I wanted to find, among 10 crystals that contain arsenic, one with a transverse speed of sound of 2.4 km/s give or take 0.1 km/s. Each candidate was calculated in turn with PET-OMAD-S in UPET.

For each candidate, the mean nearest-neighbour distance is known from earlier calculations and is shown below.

```
candidate           mean nearest-neighbour distance (Å)
In2AsP (Ima2)                                      2.57
Al6As5N (P31m)                                     2.22
MoAs (I4_1md)                                      2.54
GaIn2AsN2 (Imm2)                                   2.16
In6SbAs5 (Cm)                                      2.65
Al2InAs3 (I-4m2)                                   2.49
Al4Ga3As2P5 (R3m)                                  2.38
CdGeAs2 (Aem2)                                     2.46
AlGa6As5N2 (Cm)                                    2.19
In2AgAsSe2 (I-4m2)                                 2.61
```

For crystals that contain arsenic, earlier results show that those with a larger mean nearest-neighbour distance mostly have a lower transverse speed of sound, so I used that to guide the choice. I began with Al6As5N. Its transverse speed of sound comes out at 3.3 km/s. With the value too high, the next candidate is MoAs, with a larger mean nearest-neighbour distance (2.54 Å). It yields 2.8 km/s. Since the value is too high, the next choice is In6SbAs5, whose mean nearest-neighbour distance is larger at 2.65 Å. The result is 2.1 km/s. Fitting a straight line to the last two results, the target should be at a mean nearest-neighbour distance of roughly 2.60 Å. The closest remaining candidate is In2AgAsSe2 (2.61 Å), which gives 1.7 km/s. That result for In2AgAsSe2 goes against the trend, so the mean nearest-neighbour distance alone doesn't decide it. I continued from this point. To bring the value up, In2AsP is chosen for its smaller mean nearest-neighbour distance (2.57 Å). Result: 2.3 km/s. This crystal is the one I was searching for.